### Finding the strain along [1-100] under uniaxial stress that gives Mn2SeS (P-6m2) a chosen volume per atom

For Mn2SeS (P-6m2) we are looking for the strain along [1-100] under uniaxial stress that gives a volume per atom of 15.912 Å³, with a tolerance of 0.030 Å³. The calculations use PBEsol in VASP. Keep in mind that runs are possible only at -2, -1, 0, +1 and +2 %, and at no other setting.

Starting at +2 %, we get 16.145 Å³.
The result is too high. It helps to recall that stretching a crystal usually gives it more volume. Following that, we try 0 %, which gives 15.892 Å³.
That is within the tolerance of the target, so the search ends here.
Between the runs, we can interpolate: exactly 15.912 Å³ would come at about +0.16 %.